# The pressure at which Si5SnC6 (P3m1) reaches a given volume per atom

Using PET-OMat-S in UPET 0.3.1, we look for the pressure that gives Si5SnC6 (P3m1) a volume per atom of 11.220 Å³, within 0.020 Å³. Only a discrete set of settings can be examined here, namely 0, 1.5, 3, 4.5 and 6 GPa.

At 0 GPa, the starting point, the result is 11.410 Å³. The value so far is too high. Since pressure lowers the volume per atom, the next setting lies on the side that corrects this, and it is 1.5 GPa. It gives 11.318 Å³. A linear estimate from the last two runs places the target near 3.1 GPa. We take the nearest available setting, 3 GPa, and obtain 11.230 Å³. The result meets the target of 11.220 Å³ within the tolerance, which ends the search after three runs.